To identify a crystal with a band gap of 1.039 eV (tolerance 0.100 eV) among 10 crystals that contain nitrogen, rev-vdW-DF2 calculations were run in VASP for one candidate at a time. Prior to these calculations, the structures were relaxed with PBEsol.

The following table gives the mean atomic mass of each candidate, which was available beforehand.

```
candidate	mean atomic mass (u)
Ca12As3PN4 (Pm)	39.6
ZrSiN2O (Cc)	32.7
NbN (NiAs type)	53.5
Ca4InAuN2 (Amm2)	62.5
ZrHfN2 (P4/mmm)	74.4
YAlN2 (P3m1)	36.0
AlB3N4 (P6_3mc)	14.4
Sc2GaN3 (P-3m1)	33.6
Ca6AsPN2 (Pmn2_1)	37.4
TiN (rock salt)	30.9
```

Among crystals that contain nitrogen, earlier results showed that the band gap was mostly smaller where the mean atomic mass was higher, and candidates were chosen accordingly.

A first calculation for Ca4InAuN2 yielded a band gap of 0.000 eV.

As the last result was too low, the search moved to a lower mean atomic mass and took NbN (53.5 u), giving 0.000 eV.

Since the value fell short of the target, the next candidate had a lower mean atomic mass. This was Ca12As3PN4 (39.6 u), which gave 0.880 eV.

A linear estimate from the two most recent results put the target near a mean atomic mass of 37.1 u. The closest remaining candidate was Ca6AsPN2, with 37.4 u, which yielded 0.986 eV.

This matched the target of 1.039 eV within the tolerance, so this crystal was the one being looked for.